Problem: find the biaxial strain in the (0001) plane for which the calculated strain normal to the plane of InHg (R-3m) lies within 0.20 % of 2.01 %. Method: PBEsol, in the unnamed plane-wave code. Only the following settings are available for runs: -2.4, -1.2, +1.2 and +2.4 %.

A first calculation at +1.2 % yields -0.91 %. Because a crystal that is stretched in a plane usually gets thinner across it, a result that is too low points toward -2.4 %. Running at -2.4 %, we obtain 1.89 %. That is within the tolerance, and the search is complete.